**Matching a wanted substitution energy within sulfur-doped crystals**

The aim is to find, among 12 sulfur-doped crystals, one with a substitution energy of -1.30 eV to within 0.10 eV. Each candidate is calculated in turn with r2SCAN in the unnamed code. Known values of the distance to the site's neighbours, from earlier calculations, are as follows:

```json
[
  {"candidate": "Mg2GaCuSe4", "crystal structure": "I-42m", "defect": "S-doped, cell of 40 atoms", "mean distance to neighbours (Å)": 2.3883},
  {"candidate": "Sr2Cu3O5", "crystal structure": "Cmmm", "defect": "S-doped, cell of 40 atoms", "mean distance to neighbours (Å)": 2.0952},
  {"candidate": "Ba2MgP2", "crystal structure": "Ibam", "defect": "S-doped, cell of 30 atoms", "mean distance to neighbours (Å)": 2.6191},
  {"candidate": "Rb3As", "crystal structure": "P6_3/mmc", "defect": "S-doped, cell of 24 atoms", "mean distance to neighbours (Å)": 3.7816},
  {"candidate": "PbTe", "crystal structure": "rock salt", "defect": "S-doped, cell of 32 atoms", "mean distance to neighbours (Å)": 3.1617},
  {"candidate": "MoN", "crystal structure": "P6_3/mmc", "defect": "S-doped, cell of 32 atoms", "mean distance to neighbours (Å)": 2.3124},
  {"candidate": "Ga4CdSb4Se", "crystal structure": "R3m", "defect": "S-doped, cell of 30 atoms", "mean distance to neighbours (Å)": 2.5186},
  {"candidate": "Zr3CN", "crystal structure": "R3c", "defect": "S-doped, cell of 30 atoms", "mean distance to neighbours (Å)": 2.4771},
  {"candidate": "NbMo3C2N2", "crystal structure": "P3m1", "defect": "S-doped, +1.2% biaxial strain in the (0001) plane, cell of 32 atoms", "mean distance to neighbours (Å)": 2.3561},
  {"candidate": "Nb2AsP", "crystal structure": "Imm2", "defect": "S-doped, cell of 36 atoms", "mean distance to neighbours (Å)": 2.5697},
  {"candidate": "SiSn", "crystal structure": "Pmma", "defect": "S-doped, cell of 32 atoms", "mean distance to neighbours (Å)": 2.7266},
  {"candidate": "In2SbAs", "crystal structure": "I-42d", "defect": "S-doped, cell of 32 atoms", "mean distance to neighbours (Å)": 2.6825}
]
```

Earlier results for sulfur-doped crystals show that those with a larger distance to the site's neighbours mostly have a lower substitution energy. This guides the choice of candidates.

1. The calculation for S-doped Ba2MgP2, the first candidate, yields a substitution energy of -0.96 eV.
2. Since the value is above the target, we turn to S-doped SiSn, with a larger distance to the site's neighbours of 2.7266 Å. It returns -0.78 eV.
3. With S-doped SiSn, the result moved away from the target despite its distance to the site's neighbours. The distance to the site's neighbours is therefore not all that counts, and we continue. To bring the value down, the next candidate has a larger distance to the site's neighbours. This is S-doped PbTe at 3.1617 Å, giving -0.13 eV.
4. The result for S-doped PbTe moved away from the target, against the rule of thumb, so the distance to the site's neighbours is not all that counts. The search continues. To bring the value down, the next candidate has a larger distance to the site's neighbours. This is S-doped Rb3As at 3.7816 Å, giving -1.31 eV.

This is within the tolerance, so this crystal is the one sought.